The density of Si2Ge7Sn (R3m) is to reach 4.52 g/cm³ within 0.01 g/cm³. The biaxial strain in the (0001) plane needed is found by calculations with PBE in VASP. Only the settings 0, +0.75, +1.5 and +2.25 % are available for runs.

The first run, at 0 %, gives 4.68 g/cm³. It is known that stretching a crystal usually lowers its density. With the value too high, this favours +1.5 %, which gives 4.57 g/cm³. The last two runs, joined by a straight line, put the target near +2.18 %. At +2.25 %, the closest setting available: 4.52 g/cm³. The search is complete after three runs, as this result lies within tolerance.